Ionisation energy of MgO (P6_3/mmc) as a function of thickness of a film with (11-20) faces

The target is an ionisation energy of 5.294 eV ± 0.010 eV for MgO (P6_3/mmc). The required thickness of a film with (11-20) faces is found from PBE runs in GPAW. Calculations are available only at 3.5, 5.3, 7 and 8.8 Å.

A first calculation at 3.5 Å yields 5.530 eV. An end setting was tried first, and its result exceeded the target. Settings on one side are left, so 7 Å is run next, yielding 5.324 eV. Continuing beyond the last setting to 8.8 Å gives 5.288 eV. This is within tolerance of the target, and no further runs are needed.